# The lattice parameter c of Zn4TeSe2S (Pmm2) as a function of pressure

The goal is a lattice parameter c of 5.5792 Å for Zn4TeSe2S (Pmm2), with a tolerance of 0.0060 Å. We vary the pressure and calculate each case with PET-MAD-S 1.6 in UPET 0.3.1. Not every setting can be computed. The runs are limited to 0, 1, 2 and 4 GPa.

A first calculation at 0 GPa gives 5.6907 Å. Here the result is too high. Since pressure usually shortens the lattice parameters, we can tell where to look rather than guess. The next run uses 1 GPa, and it yields 5.6589 Å. The last two runs define a straight line. It meets the target at about 3.5 GPa, so we take the nearest setting, 4 GPa. The result is 5.5754 Å. This is within the tolerance of the target, so the search ends after three runs.